Which pressure gives W (bcc) a Debye temperature of 385 K, within 1 K? This is found by calculation, with PBEsol in Quantum ESPRESSO 7.5. No setting other than 0, 2, 4 and 8 GPa can be run.

The first run, at 0 GPa, gives 379 K.

Since the first run sat at the edge of the available settings and its value was too low, the remaining settings all lie on one side. Of these, 4 GPa is tried next and gives 385 K.

The result is within the tolerance. The search is complete after two runs.